For CdSiAsCl (P3m1), the pressure is varied until the mean nearest-neighbour distance reaches 2.487 Å within 0.005 Å, with each run calculated by vdW-DF-C09 in SIESTA 5.4.2. The choice is limited to 0, 2, 4 and 6 GPa, because runs were possible only at these settings.

The search begins at 0 GPa, and the result there is 2.527 Å.
Up to this point the value was too high. It is known that pressure usually brings the atoms closer together, so the search moved to 4 GPa and obtained 2.473 Å.
The runs at 0 GPa and 4 GPa enclose the target, so we continue at 2 GPa in between. This gives 2.498 Å.
The target of 2.487 Å lies between the results for 2 GPa and 4 GPa, which are neighbours among the available settings. Neither result is within the tolerance, so the search found no matching setting. The nearest is 2 GPa at 2.498 Å, and linear interpolation puts the target at about 2.9 GPa.

For reference, the runs above are listed in the table below in the order they were performed.

\begin{tabular}{lr}
\hline
pressure (GPa) & mean nearest-neighbour distance (Å) \\
\hline
0 & 2.527 \\
4 & 2.473 \\
2 & 2.498 \\
\hline
\end{tabular}